A step-by-step search among crystals that contain magnesium for a target formation energy

In this example we search among 10 crystals that contain magnesium. The goal is a formation energy of −1.6853 eV/atom, within 0.0500 eV/atom. We run PBEsol calculations in VASP, one candidate after another.

For each candidate, the volume per atom has been calculated before. These values are collected below.

```
candidate          volume per atom (Å³)
MgHgTe2 (Imma)                     26.7
KLiMgTe2 (I-4m2)                   30.1
LiMg14Hf (Amm2)                    22.0
MgZn5Te6 (P3m1)                    28.8
SrCaMg4Sb4 (C2/m)                  28.8
Mg2CuAuF6 (Fm-3m)                  11.8
MgZn5O6 (P3m1)                     11.9
CaMgPt6O8 (Pm-3)                   11.8
Mg2SnSe2O2 (Cm)                    21.3
MgHgTeSe (Pmm2)                    30.6
```

Earlier work on crystals that contain magnesium gives us a hint. If the volume per atom is larger, the formation energy is mostly higher as well. We follow this hint when choosing. Our first choice is LiMg14Hf. For it we obtain 0.0536 eV/atom. The value lies above the target. The next candidate should have a smaller volume per atom. Mg2CuAuF6 has 11.8 Å³, and it gives −2.1712 eV/atom. A linear estimate from the last two results places the target near a volume per atom of 14.0 Å³. The closest remaining candidate is MgZn5O6, at 11.9 Å³, giving −1.6930 eV/atom. The result for MgZn5O6 is −1.6930 eV/atom. That lies within the tolerance. The search ends here.